# Adjusting biaxial strain in the (0001) plane to set the phonon-limited electron mobility at 300 K of MgZnO2 (R-3m)

Target: a phonon-limited electron mobility at 300 K of 229.2 cm²/(V s) (tolerance 0.4 cm²/(V s)) for MgZnO2 (R-3m), adjusted through the biaxial strain in the (0001) plane. Method: PBEsol, Quantum ESPRESSO 7.5. The mobility also draws on other calculations: HSE06 bands from VASP, and GGA electron–phonon couplings from Quantum ESPRESSO. Calculations are available only at 0, +1.5, +3 and +4.5 %.

The initial calculation at 0 % yields 231.3 cm²/(V s). A value that is too high at the very end of the range leaves only the settings on one side to be tried, and the search accordingly moved to +1.5 %, where the result was 229.1 cm²/(V s). This value lies within the tolerance of the target, and the search stops here. The setting that would give exactly 229.2 cm²/(V s), interpolated between the runs, is about +1.43 %.